At which biaxial strain in its plane does the band gap of In2SeS (single layer) reach 1.62 eV, within 0.03 eV? Calculations with PBE in GPAW answer this. Results can be obtained at -2, -1, 0, +1 and +2 % only.

A first calculation at 0 % yields 1.56 eV.
The value is too low. A single run gives no direction, so the next try is at +2 %. The result is 1.23 eV.
The value moved away from the target, so the direction was wrong. A run on the other side, at -1 %, gives 1.72 eV.
Neither -1 % nor 0 % gives a result within the tolerance. They are neighbours, and 1.62 eV lies between their results. The nearest is 0 %, with 1.56 eV. A straight line between the two reaches the target at about -0.4 %.